# The longitudinal speed of sound as a search criterion across crystals that contain zirconium

The goal is a longitudinal speed of sound of 8.67 km/s, within 0.10 km/s. We test 13 crystals that contain zirconium one by one, using rigid-ion Morse in LAMMPS.

For each candidate, the mean nearest-neighbour distance is known from earlier calculations. The values are as follows.

```
candidate    structure  mean nearest-neighbour distance (Å)
ZrZnO3             R3c                                2.024
Zr2TiSi3O12         P2                                1.668
Sr2ZrSnO6         P4mm                                2.214
CaZrO3             R-3                                2.134
Sr6ZrO8          Fm-3m                                2.344
ZrSn3O8            R-3                                2.077
BaSrZr2O6        I-42m                                2.238
Zr2GeO6          P-3m1                                2.089
ZrGeO4          Pmn2_1                                1.935
Ba3Zr2SnO9        Cmmm                                2.249
BaSrZrGeO6       F-43m                                2.121
ZrSi2SnO8        I-4m2                                1.681
Li2ZrSiO5       P4/nmm                                1.825
```

In earlier results for crystals that contain zirconium, a lower longitudinal speed of sound mostly comes with a larger mean nearest-neighbour distance. Candidates are chosen with this in mind.

First, ZrSn3O8: the longitudinal speed of sound is 7.70 km/s. Since the value is too low, we try ZrGeO4. Its mean nearest-neighbour distance of 1.935 Å is smaller. The result is 8.70 km/s. This crystal matches the target of 8.67 km/s. No further candidates are needed.